I looked for the pressure at which InCuBr4 (C2/m) has a change in volume per atom of -4.28 %, allowing 0.20 % either way, using PBE+D3(BJ) in VASP 6.6.1. The calculations can only be carried out at 0.5, 1, 1.5 and 2 GPa, so the answer is limited to these settings.

The calculation at 1.5 GPa, the first of the series, gave -5.97 %.
This value is too low. As one run does not show which way to go, I tried 0.5 GPa next, which gave -2.40 %.
The last two runs, joined by a straight line, suggest about 1.03 GPa. At 1 GPa, the nearest setting available, the result was -4.35 %.
With this result the target is met within the tolerance, after three runs.